Matching a target ionisation energy within films that contain aluminium

Target: an ionisation energy of 4.520 eV, within 0.060 eV, among 12 films that contain aluminium. Candidates are computed in turn with PBE in CP2K 2026.2. The geometries used here were relaxed with PBEsol beforehand. From earlier calculations, the candidates have the following band gaps:

```
candidate          crystal structure    film  band gap (eV)
ScAlO3(11-20)                    R3c   5.1 Å          3.600
Al2InAs3(11-20)                 P3m1   4.1 Å          1.818
AlInO3(10-10)               P6_3/mmc   8.5 Å          1.428
GaAl3N4(010)                      Cm   4.7 Å          1.887
AlInP2(11-20)                    R3m   8.0 Å          1.488
AlIn2SbAs2(11-20)               P3m1   6.5 Å          0.409
Sc3AlN4(11-20)                  R-3m   7.8 Å          0.211
Al2SbAs(11-20)                  P3m1   6.3 Å          0.545
Al3Ga2Sb5(100)                    C2  14.5 Å          0.388
AlBN2(100)                    Pmn2_1   4.2 Å          2.259
AlGaCu2O4(11-20)               P-3m1   4.4 Å          0.778
ScAlTeC(11-20)                   R3m  11.4 Å          0.573
```

Since a larger band gap has mostly meant a higher ionisation energy for films that contain aluminium in earlier results, the next candidate is picked by its band gap. First candidate: ScAlTeC(11-20), with an ionisation energy of 4.378 eV. To go up, the next choice is AlGaCu2O4(11-20), whose band gap of 0.778 eV is larger. It gives 4.543 eV. This crystal is the one the search was looking for.